**Finding a target effective electron mass among crystals that contain nitrogen**

Calculations with rSCAN in VASP are used to identify which of 12 crystals that contain nitrogen has an effective electron mass of 0.080 mₑ, to within 0.010 mₑ. They are done one candidate at a time. The crystal structures had been relaxed with r2SCAN before these calculations.

Values of the band gap from earlier calculations are available for all candidates and are listed below.

| candidate | structure | band gap (eV) |
|---|---|---|
| GaIn5N6 | R3 | 0.302 |
| AlGaIn6N8 | P3m1 | 0.690 |
| ScIn5N6 | R3 | 0.920 |
| YSc4GaN6 | Cm | 0.692 |
| AlIn5N6 | R3 | 0.630 |
| YScGaN3 | Imm2 | 1.343 |
| SiGe5N8 | R-3m | 2.689 |
| LaZrNO2 | Pmma | 1.738 |
| Sc3In2N5 | Immm | 1.410 |
| Y3In2N5 | Immm | 1.266 |
| Al2Ga2InN5 | R3m | 1.367 |
| Al4GaInN6 | Cm | 2.813 |

The choice is guided by earlier results for crystals that contain nitrogen, which show that those with a larger band gap mostly have a larger effective electron mass.

The calculation for SiGe5N8, the first candidate, yields 0.386 mₑ. The result exceeds the target. The next candidate therefore has a smaller band gap: Y3In2N5 (1.266 eV), which gives 0.175 mₑ. A straight line through the last two results puts the target at a band gap of about 0.625 eV. Of the remaining candidates, AlIn5N6 comes nearest (0.630 eV), and it gives 0.080 mₑ. This agrees with the target of 0.080 mₑ within the tolerance, which identifies the crystal sought after three runs.